To find out which biaxial strain in the (001) plane brought the density of TaMoS4 (Pm) to 6.07 g/cm³ (within 0.03 g/cm³), I did a series of calculations in VASP with PBE+D3(BJ). I was limited to runs at -2.4, -1.2, 0, +1.2 and +2.4 %, so no intermediate settings were tried.

Starting at 0 %, I got 6.31 g/cm³. Since stretching a crystal usually lowers its density and the current value was too high, the next run went to +1.2 %. That run gave 6.19 g/cm³. A straight line through the last two runs reached the target at about +2.4 %. The nearest available setting was +2.4 %, which gave 6.07 g/cm³. Since that was close enough to 6.07 g/cm³, no further runs were needed.